For MgCdTe2 (P3m1), we seek the pressure at which the maximum zone-centre phonon frequency without LO shift comes to 278.9 cm⁻¹ within 3.0 cm⁻¹, using PBEsol calculations in Quantum ESPRESSO. Calculations are available only at 0, 2, 4 and 8 GPa, so the answer must be chosen from these settings.

The first run, at 0 GPa, gives 244.9 cm⁻¹. The value from the first run, made at a limiting setting, falls below the target. The search therefore continues on the only side left, where 4 GPa gives 277.9 cm⁻¹. This agrees with the target of 278.9 cm⁻¹ within the tolerance, so the search ends after two runs.